Locating the thickness of a film with (0001) faces at which InC (P6_3/mmc) attains a given surface energy

The task is to find the thickness of a film with (0001) faces that brings the surface energy of InC (P6_3/mmc) to 0.599 J/m² within 0.005 J/m². To this end, calculations were performed with PET-MAD-S 1.6 in UPET 0.3.1. Only the settings 5, 7.5, 10 and 12.5 Å are open to calculation in the present work.

The initial run was made at 7.5 Å and produced 0.553 J/m². The value falls short of the target, but from one run it cannot be told which way to go. A second calculation at 10 Å was carried out for this reason and yielded 0.507 J/m². The last step went in the wrong direction, so the next run was made on the other side, at 5 Å. It gave 0.599 J/m². The result is within the tolerance, so no further runs are required.